The task is to find the biaxial strain in the (100) plane at which the density of ZrSnPb2O6 (P4mm) reaches 8.40 g/cm³, within 0.02 g/cm³. We answer this with PET-OMat-S calculations in UPET. Calculations are limited to this set: -2.25, -1.5, -0.75 and 0 %.

The first run, at 0 %, gives 8.19 g/cm³. We know that stretching a crystal usually lowers its density. With the current value too low, that points towards -0.75 %, and the run there gives 8.27 g/cm³.

A linear estimate from the last two runs points to about -1.97 %. We take -2.25 %, the closest available setting, and get 8.44 g/cm³. The target lies between the results at -2.25 % and -0.75 %, so we try -1.5 %, which lies in between. It gives 8.35 g/cm³. The target of 8.40 g/cm³ lies between the results for the neighbouring settings -2.25 % and -1.5 %, but neither result is within the tolerance. The closer of the two is -2.25 %, with 8.44 g/cm³. A straight line between the two results reaches 8.40 g/cm³ at about -1.92 %.

For reference, here are all of the runs in the order they were carried out.

<table>
<tr><th>strain (%)</th><th>density (g/cm³)</th></tr>
<tr><td>0</td><td>8.19</td></tr>
<tr><td>-0.75</td><td>8.27</td></tr>
<tr><td>-2.25</td><td>8.44</td></tr>
<tr><td>-1.5</td><td>8.35</td></tr>
</table>